For ZrTaSnS6 (single layer), we seek the share of S replaced by Se giving a lattice parameter b of 19.43 Å, with a tolerance of 0.04 Å, from MACE-MPA-0 calculations carried out in MACE. Calculations are available only at 0, 33.3, 66.7, 83.3 and 100 %.

Starting at 66.7 %, we obtain 19.71 Å. Since the result exceeds the target and the direction of change is not yet known, a second run follows at 33.3 %, yielding 19.43 Å. The target of 19.43 Å is thus met within the tolerance, and the search stops here.